Search among 11 crystals that contain bromine for a minimum direct gap of 1.9 eV, within 0.2 eV. Each candidate is calculated separately with G0W0@PBE, using ABINIT. The structures used here are those relaxed with PBEsol. The following table lists the mean atomic mass of the candidates, which is known beforehand.

| candidate | structure | mean atomic mass (u) |
|---|---|---|
| TlGeI2Br | Cm | 122.14 |
| CsSnI2Br | P4/mmm | 117.06 |
| CsGeBr3 | R3m | 89.05 |
| LiBr | wurtzite | 43.42 |
| KInBrCl | P4mm | 67.32 |
| CsGeI2Br | Cm | 107.85 |
| CdHgPBr | Pmm2 | 105.97 |
| CsInBrCl | P4mm | 90.77 |
| CsKIBr | P4mm | 94.70 |
| MgBr2 | rutile | 61.37 |
| CsGeI2Br | Pmmm | 107.85 |

Within crystals that contain bromine, earlier results show that candidates with a higher mean atomic mass mostly have a smaller minimum direct gap. The next candidate is chosen accordingly.

The search begins with CsGeI2Br (Cm), which gives 1.3 eV.

Too low. Next is a crystal with a lower mean atomic mass, namely CdHgPBr (105.97 u), which gives 2.0 eV.

This is the crystal that was looked for. The search took two runs.